For LuYTa2O8 (C2), a minimum direct gap of 4.819 eV is wanted, with a tolerance of 0.006 eV. The biaxial strain in the (001) plane is changed from run to run, and the minimum direct gap is calculated each time with r2SCAN in VASP. Runs are restricted to a fixed set of settings, namely -2.4, -1.2, 0, +1.2 and +2.4 %.

First, the calculation is run at 0 %, giving 4.720 eV. Since the value is too low and the right direction is not yet known, a second run is made at +2.4 %. This gives 4.836 eV. At 0 % and +2.4 %, one result is above the target and the other below it. A run at +1.2 %, between the two, gives 4.806 eV. No available setting gives a result within the tolerance. The target, 4.819 eV, falls between the results of +1.2 % and +2.4 %, which are adjacent settings. Of these, +1.2 % comes closest, with 4.806 eV. If a straight line is drawn between the two results, it meets the target at roughly +1.7 %.